The aim is to find, among 11 crystals of space group P4mm, one with a minimum direct gap of 2.34 eV, to within 0.08 eV. Candidates are calculated one after another with r2SCAN, using VASP. Earlier calculations give the following values of formation energy for the candidates.

| candidate | formation energy (eV/atom) |
|---|---|
| ZrGeO3 | -2.431 |
| Y3AlIn2N6 | -1.110 |
| K2Cu2TeSe | -0.670 |
| Ca2TiSnO6 | -2.894 |
| SrTi2SnO6 | -2.944 |
| BaTiO3 | -3.455 |
| SrTaNO2 | -2.664 |
| Na2Cu2TeSe | -0.648 |
| Li2Cu2TeSe | -0.682 |
| NaPb2BiO6 | -1.119 |
| MgHfO3 | -3.174 |

The choice is guided by a trend seen earlier for crystals of space group P4mm. Those with a higher formation energy mostly show a smaller minimum direct gap. We start with Na2Cu2TeSe. Its minimum direct gap comes out as 0.75 eV. The value falls short, so the next choice is Ca2TiSnO6, with a lower formation energy of -2.894 eV/atom. It comes out at 2.99 eV. A straight line through the last two results puts the target at a formation energy of about -2.242 eV/atom. Of the crystals left, ZrGeO3 comes nearest, at -2.431 eV/atom, and gives 2.52 eV. The result is too high. We move to a crystal with a higher formation energy, Y3AlIn2N6 (-1.110 eV/atom), which gives 0.99 eV. Too low, so a lower formation energy is wanted next. NaPb2BiO6, with -1.119 eV/atom, gives 1.09 eV. No crystal was found. Over five runs, the results narrowed the expected formation energy to the range from -2.431 eV/atom to -1.119 eV/atom, and the rule used for the search points to the same range. None of the remaining candidates has a formation energy there. ZrGeO3 came closest, with 2.52 eV.